We look for the biaxial strain in the (0001) plane that brings the mean nearest-neighbour distance of MoSe2 (P6_3/mmc) to 2.523 Å, to within 0.001 Å, calculating with MACE-MPA-0+D3(BJ) in MACE 0.3.16. The settings available for the runs were -2, -1, 0, +1 and +2 %, and no others.

Starting with 0 %, we get 2.534 Å. The value so far is too high. Since stretching a crystal usually moves its atoms apart, the next setting should lie on the side that corrects this, so we try -1 %, which gives 2.528 Å. Going by a straight line through the last two runs, the target lies at about -1.8 %. So the next run is at -2 %, the nearest possible setting, which gives 2.523 Å. That is close enough to the target of 2.523 Å, and the search stops after three runs.